**Search among films that contain gallium for a target ionisation energy**

Using PBE+D3(BJ) in GPAW, we calculate the ionisation energy of 12 films that contain gallium one by one until one reaches 6.164 eV within 0.040 eV. Relaxation of the structures was done earlier, with PBE. The table lists the band gap of each candidate as obtained in earlier calculations.

| candidate | crystal structure | film | band gap (eV) |
|---|---|---|---|
| Ga2AsP(100) | Pmn2_1 | 5.9 Å | 1.02 |
| GaN(110) | zinc blende | 9.6 Å | 1.53 |
| AlGa2SbAs2(11-20) | P3m1 | 8.3 Å | 0.97 |
| GaBAs2(11-20) | R3m | 7.5 Å | 0.71 |
| Ga2O3(0001) | R-3c | 4.5 Å | 2.27 |
| Ga2InSb2P(11-20) | P3m1 | 4.3 Å | 1.40 |
| GaAlP2(11-20) | P3m1 | 3.9 Å | 2.12 |
| Al3GaAs3P(010) | Cm | 10.0 Å | 0.86 |
| GaBP2(11-20) | P3m1 | 8.8 Å | 0.65 |
| Al2GaP3(010) | Cc | 17.5 Å | 1.17 |
| Al2Ga2BiSb2As(11-20) | – | 9 Å, As at the surface | 0.70 |
| Ga3In2P5(100) | Imm2 | 8.0 Å | 1.45 |

In earlier results for films that contain gallium, the ionisation energy is mostly higher where the band gap is larger. This is used to pick candidates. We start with GaAlP2(11-20). Its ionisation energy comes out as 5.888 eV. Below target. The next candidate, Ga2O3(0001), has a larger band gap of 2.27 eV and gives 6.187 eV. This crystal is therefore the one looked for. Search complete after two runs.